**The biaxial strain in the (0001) plane at which KZnP (P6_3/mmc) reaches the mean nearest-neighbour distance I was after**

Using r2SCAN in GPAW, I looked for the biaxial strain in the (0001) plane at which the mean nearest-neighbour distance of KZnP (P6_3/mmc) equals 2.7063 Å to within 0.0030 Å. Only the following settings could be computed: -1, 0, +1 and +2 %.

My first run, at -1 %, gives 2.6894 Å.
So far the value was too low. It is well established that stretching a crystal usually moves its atoms apart, so the next setting to try was 0 %, and it gave 2.7075 Å.
This is within the tolerance, so the search is over.